The aim here is to find the biaxial strain in the (0001) plane at which the volume per atom of Cr3FeO6 (R3) equals 9.677 Å³ to within 0.010 Å³. The calculations use PBE as implemented in VASP 6.6.1. Calculations are available only at -3, -2, -1 and 0 %.

The first run, at 0 %, gives 9.861 Å³. It is known that stretching a crystal usually gives it more volume. Given a result that is too high, the search continued with -2 %, which gave 9.671 Å³. This meets the target 9.677 Å³ within the tolerance, and no further run is needed.